Which of 15 films with (001) faces that contain nitrogen has a density of states near the Fermi level of 0.36 states/eV per atom, within 0.01 states/eV per atom? The density of states near the Fermi level is calculated with PBEsol in Quantum ESPRESSO 7.5 for one candidate at a time.

Earlier calculations provide the mean nearest-neighbour distance for all candidates. These values are collected below.

```
candidate,crystal structure,film,mean nearest-neighbour distance (Å)
Hf3C2N(001),Immm,14.6 Å,2.233
Zr2AlN3(001),I4/mmm,13.3 Å,2.054
Ti2NbN3(001),Immm,18.2 Å,2.086
ScN(001),rock salt,11.2 Å,2.184
Zr2HfN3(001),I4/mmm,6.8 Å,2.207
Ti4NbN5(001),Immm,22.6 Å,2.070
HfTi4N5(001),Immm,22.7 Å,2.079
TiN(001),rock salt,14.7 Å,2.070
HfTi2N3(001),Immm,18.3 Å,2.107
HfN(001),rock salt,11.2 Å,2.207
Nb3CN2(001),Immm,4.7 Å,2.133
Zr2Ti3N5(001),C2/m,14.6 Å,2.073
ZrN(001),rock salt,9.1 Å,2.200
Hf2TiN3(001),Immm,4.7 Å,2.143
HfTi2V2N5(001),Immm,7.5 Å,1.992
```

Among films with (001) faces that contain nitrogen, a larger mean nearest-neighbour distance mostly goes with a smaller value of density of states near the Fermi level, according to earlier results. The search makes use of this.

First, ScN(001) is calculated, giving a density of states near the Fermi level of 0.02 states/eV per atom.

This result is too low, so the next candidate has a smaller mean nearest-neighbour distance: Zr2AlN3(001), with 2.054 Å. It gives 0.36 states/eV per atom.

With this result the search for a crystal matching 0.36 states/eV per atom is complete.